The target here is a lattice parameter a of 6.517 Å for Ti4O5 (I4/m), accepted within 0.006 Å. Runs at different values of the pressure are calculated with PBE in VASP until one meets it. Only the settings 0, 3, 6 and 12 GPa can be computed.

The search starts at 6 GPa, where the result is 6.574 Å. So far the value is too high. It is known that pressure usually shortens the lattice parameters, and this points to 12 GPa as the next setting. The run there returns 6.515 Å. That is close enough to the target of 6.517 Å, and the search stops after two runs.